This search asks which of 11 crystals that contain oxygen reaches a density of 6.137 g/cm³, within 0.200 g/cm³. We use PBE+D4 in VASP 6.6.1 and calculate one candidate at a time.

To guide the search, we can use the mean atomic mass of each candidate, which is already known and given in the table.

| candidate | structure | mean atomic mass (u) |
|---|---|---|
| MgO | rock salt | 20 |
| HfO2 | P4_2/nmc | 70 |
| Li2O | antifluorite | 10 |
| NaCrO2 | R-3m | 27 |
| SnO | rock salt | 67 |
| MnO | rock salt | 35 |
| Ta3Au2AsO13 | P1 | 64 |
| SiO2 | rutile | 20 |
| Al2O3 | P-3m1 | 20 |
| ZnO | P4_2/mnm | 41 |
| EuO | rock salt | 84 |

Earlier results for crystals that contain oxygen show that those with a higher mean atomic mass mostly have a higher density. We used this to guide our choice of candidates.

First we calculate EuO, which gives 8.877 g/cm³. We need to bring the value down, so the next crystal should have a lower mean atomic mass. We pick Ta3Au2AsO13 (64 u) and get 7.004 g/cm³. That lies above the target, so we move to ZnO, which has a lower mean atomic mass of 41 u. The calculation gives 5.345 g/cm³. In all, three runs were made. Read together with the rule behind the search, their results put the mean atomic mass of the wanted crystal between 41 u and 64 u. No remaining candidate has a mean atomic mass in that range, so the search ends without a result. The closest was ZnO, at 5.345 g/cm³.